We look for a crystal with a formation energy of -0.18 eV/atom, within 0.04 eV/atom, among 12 crystals that contain manganese. Each candidate is calculated separately with PBE, using GPAW. The mean atomic mass is already known for each candidate and is listed in the following table.

```
candidate,structure,mean atomic mass (u)
Mn2Ir2SiSn,Pmn2_1,106.9
Mn2AlAu,P4/mmm,83.5
CaMnS3,P6_3mc,38.2
Mn2Al2GaSi,P4mm,43.6
MnP,NiAs type,43.0
TaMnP2,P-3m1,74.5
Mn3S4,Fd-3m,41.9
Ti2MnCdO6,R3,35.9
Mn5Co3Pt2,P4/mmm,84.2
MnIn2Ni,P4/mmm,85.8
Mn2Al6Cu3Re,C2/m,54.1
Mn2ZnS4,spinel,43.4
```

Earlier results for crystals that contain manganese show that those with a higher mean atomic mass mostly have a higher formation energy. This trend guides the choice of the next candidate.

1. For Ti2MnCdO6, the first candidate, the result is -2.30 eV/atom.
2. Since the last result is too low, Mn2Ir2SiSn is chosen next for its higher mean atomic mass of 106.9 u. The calculation gives -0.19 eV/atom.

Its result matches the target of -0.18 eV/atom within the tolerance, so the search stops after two runs with this crystal.